At which biaxial strain in the (001) plane does the density of MoSiC2 (P-4m2) reach 5.216 g/cm³, within 0.008 g/cm³? I answer this question with LDA calculations in SIESTA. The settings at which I am able to carry out runs are 0, +1, +2 and +3 %.

At 0 % the calculation gives 5.321 g/cm³. My result is too high at this point. Since stretching a crystal usually lowers its density, the next setting should be +2 %. It gives 5.218 g/cm³. This is within the tolerance, so the search ends here.